We want the volume per atom of Zn6Cd2Se3S5 (P3m1) to be 22.160 Å³, within 0.020 Å³. The question is which biaxial strain in the (11-20) plane gives this. Calculations with Stillinger-Weber in LAMMPS answer it. The runs can be done at 0, +0.5, +1 and +1.5 %. No other settings are possible.

The first run is at +1 %. It gives 22.278 Å³. The value so far is too high. We know that stretching a crystal usually gives it more volume. So the next setting is +0.5 %, on the side this points to. It gives 22.153 Å³. This is within the tolerance, so the search ends. Between the runs, interpolation puts the exact value of 22.160 Å³ at about +0.528 %.